This search looks among 10 nitrogen-doped crystals for a gap between filled and empty levels of 0.44 eV within 0.03 eV. Each candidate is calculated in turn with PBEsol in the unnamed plane-wave code.

Listed here is change in volume per atom for the candidates, as found in earlier calculations.

| candidate | crystal structure | defect | change in volume (%) |
|---|---|---|---|
| AlGaO3 | Cc | N-doped, cell of 40 atoms | 0.9 |
| Y2TaNbO8 | P1 | N-doped, cell of 24 atoms | 1.1 |
| SiGeO4 | C2 | N-doped, cell of 36 atoms | 0.4 |
| MgZnO2 | R-3m | N-doped, cell of 28 atoms | 0.5 |
| ZnSnP2 | I-42d | N-doped, cell of 32 atoms | -3.1 |
| KY2CuS4 | Cmcm | N-doped, cell of 32 atoms | -2.6 |
| Cu2GeTeS2 | Imm2 | N-doped, cell of 30 atoms | -3.1 |
| La5YO9 | Cm | N-doped, cell of 30 atoms | 0.4 |
| SiC | P6_3mc | N-doped, cell of 32 atoms | -0.5 |
| KAuS | Cmcm | N-doped, cell of 24 atoms | -0.1 |

Among nitrogen-doped crystals, a larger change in volume per atom has mostly gone with a larger gap between filled and empty levels in earlier results, and the choice here follows this. Starting with N-doped SiC, the calculation gives 0.00 eV. Too low. Next is N-doped Y2TaNbO8, whose change in volume per atom of 1.1 % is larger, with a result of 0.42 eV. With this result the crystal that was looked for has been found.